The question is which of 10 crystals of four elements has a band gap of 2.919 eV, within 0.200 eV. The band gap is calculated one candidate at a time with r2SCAN in GPAW 26.7.0. The candidates and their formation energies, known from earlier calculations, are shown in the table below.

| candidate | structure | formation energy (eV/atom) |
|---|---|---|
| Li6VBr4Cl4 | I4/mmm | -1.864 |
| Zn2SiSnO6 | P2_1/c | -1.949 |
| CaTiMoO6 | P312 | -2.834 |
| K2PO3F | Pnma | -2.562 |
| CaZr2PbO6 | Pmm2 | -3.100 |
| ZrHf3C3N | Pmmm | -1.375 |
| Sr2NiWO6 | I4/m | -2.633 |
| HfSi2GeO8 | P222_1 | -2.638 |
| Ca2ZrSnO6 | Fm-3m | -2.904 |
| Sc4GeSnTe8 | C222 | -0.974 |

Earlier results indicate a rule for crystals of four elements. Those with a higher formation energy mostly show a smaller band gap. The search relies on this rule. The search begins with K2PO3F, which gives a band gap of 5.378 eV. The target is lower than this result. A candidate with a higher formation energy is therefore chosen. ZrHf3C3N, at -1.375 eV/atom, gives 0.000 eV. A straight line through the last two results puts the target at a formation energy of about -2.019 eV/atom. Of the crystals left, Zn2SiSnO6 comes nearest with -1.949 eV/atom, and it gives 2.974 eV. The tolerance is met by this crystal. The search took three runs in total.